## A crystal with a chosen minimum direct gap among crystals that contain aluminium

Among 15 crystals that contain aluminium, the task is to find one with a minimum direct gap of 3.87 eV, within 0.20 eV. Candidates were run with G0W0@PBEsol in VASP 6.6.1, one by one. Structures were relaxed with PBE first, and the properties were then calculated on those fixed structures with a different method. The mean atomic mass of every candidate is already known and is listed below.

```
candidate  structure  mean atomic mass (u)
AlF3       ReO3 type                 20.99
Al4N3F3           C2                 20.69
Sc2AlN3       I4/mmm                 26.49
Al3BN4            Pm                 18.47
YScAl2O6       P-3m1                 28.38
Al2O3           C2/m                 20.39
TaAlO4          Cmmm                 45.32
AlInCu2O4      P-3m1                 41.61
GaAlN2           R3m                 31.18
ScAlN2          C2/m                 24.99
AlBN2           P3m1                 16.45
YAl3O6            R3                 26.58
Al4P3N         P-43m                 26.86
Al2InAs3        Imm2                 65.59
Al2GaInN4       P3m1                 36.82
```

Within crystals that contain aluminium, the mean atomic mass and the minimum direct gap have mostly moved in opposite directions in earlier results: a higher mean atomic mass, a smaller minimum direct gap. That helps decide where to look.

First in line is AlF3. Its minimum direct gap is 13.06 eV. The result lies above the target. We therefore moved to a higher mean atomic mass and tried Al2InAs3 (65.59 u), which gives 1.61 eV. Below the target, so the search turns to a lower mean atomic mass. For TaAlO4, with a mean atomic mass of 45.32 u, the result is 3.56 eV. A linear estimate from the last two results points to a mean atomic mass near 42.10 u. The closest remaining candidate is AlInCu2O4, at 41.61 u, which yields 2.35 eV. Contrary to the rule of thumb, AlInCu2O4 took the value further from the target. The mean atomic mass is evidently not the only factor, so the search carries on. Since the value is too low, the next candidate should have a lower mean atomic mass. That is Al2GaInN4, at 36.82 u, and it yields 2.03 eV. With Al2GaInN4 the value went the wrong way, contrary to the rule of thumb. Clearly the mean atomic mass does not decide everything, and the search goes on. Since the value is too low, the next candidate should have a lower mean atomic mass. That is GaAlN2, at 31.18 u, and it yields 3.87 eV. That settles it. This crystal is the one looked for, after six runs in total.